Target formation energy among crystals of space group Cm that contain selenium

We screen 11 crystals of space group Cm that contain selenium for a formation energy of -0.4040 eV/atom, within 0.0200 eV/atom, calculating one candidate after another with PET-MAD-S 1.6+D3(BJ) in UPET.

Earlier calculations provide the mean nearest-neighbour distances below for the candidates.

| candidate | mean nearest-neighbour distance (Å) |
|---|---|
| Ga3In3Te2Se4 | 2.5499 |
| Bi2Sb2Te5Se | 2.9670 |
| WMoSeS3 | 2.4235 |
| BiAs3Te5Se | 2.7343 |
| Si2SeS3 | 2.1564 |
| Bi4TeSe5 | 2.9102 |
| In3Se2S | 2.5831 |
| In3SbSe4S2 | 2.6378 |
| Cd2Hg2Te3Se | 2.7452 |
| Cd6TeSe2S3 | 2.5810 |
| Sn2SeS3 | 2.5932 |

Earlier results for crystals of space group Cm that contain selenium show that those with a larger mean nearest-neighbour distance mostly have a higher formation energy, which guides the choice.

First, Ga3In3Te2Se4 is calculated: -0.5869 eV/atom. Since the value falls short of the target, Cd2Hg2Te3Se follows, with a larger mean nearest-neighbour distance (2.7452 Å) and a result of -0.3931 eV/atom. The result is within tolerance, and the search ends with this crystal after two runs.